Calculations with WC in GPAW are used to find which of 10 crystals of space group Pmmm reaches a formation energy of -0.82 eV/atom, within 0.03 eV/atom. We go through the candidates one by one. Earlier calculations provide a useful starting point. The table lists the volume per atom of every candidate.

```
candidate,volume per atom (Å³)
Y3InN4,13.88
AlCuAgPt,14.31
TiTaW2,16.15
Nb2AlCu,15.52
TaVW2,15.56
TaW2Mo,16.08
TaCuAgPt,15.62
TaNbW2,16.55
Al3InN4,9.52
TiAlCoMo,13.68
```

A trend from earlier results guides the choice. Among crystals of space group Pmmm, those whose volume per atom is larger mostly have a formation energy that is higher.

1. Our first calculation is for TaNbW2. The formation energy is -0.06 eV/atom.
2. We are above the target, so the next crystal should have a smaller volume per atom. TiAlCoMo fits, with 13.68 Å³, and gives -0.27 eV/atom.
3. That is too high, so next we pick a crystal with a smaller volume per atom: Al3InN4, at 9.52 Å³. It gives -0.81 eV/atom.

That value is near enough to the target, and we stop here with this crystal.